This section identifies which of 13 crystals that contain boron has a minimum direct gap of 8.977 eV, within 0.300 eV. We calculated candidates one by one with PBE in Elk 10.4.9. The structures used here had been relaxed with PBEsol. The table gives the mean atomic mass, known beforehand for all candidates.

| candidate | structure | mean atomic mass (u) |
|---|---|---|
| B2SbAs | P-4m2 | 55 |
| BN | zinc blende | 12 |
| B2PN | P3m1 | 17 |
| BAs | wurtzite | 43 |
| In3BP4 | P-43m | 60 |
| BP | wurtzite | 21 |
| LiBF4 | P-43m | 16 |
| BN | wurtzite | 12 |
| AlBAs2 | R3m | 47 |
| GaBAs2 | R3m | 58 |
| InB3N4 | P-43m | 25 |
| BSb | zinc blende | 66 |
| AlBP2 | P3m1 | 25 |

Among crystals that contain boron, a higher mean atomic mass mostly goes with a smaller minimum direct gap, according to earlier results. This trend guided the search.

The first candidate is BSb. Its minimum direct gap is 2.683 eV. To raise the result, we chose InB3N4, whose mean atomic mass is lower (25 u). This gives 3.448 eV. The value is too low. The next candidate, BN (zinc blende), has a lower mean atomic mass of 12 u and gives 8.861 eV. This is the crystal that was sought.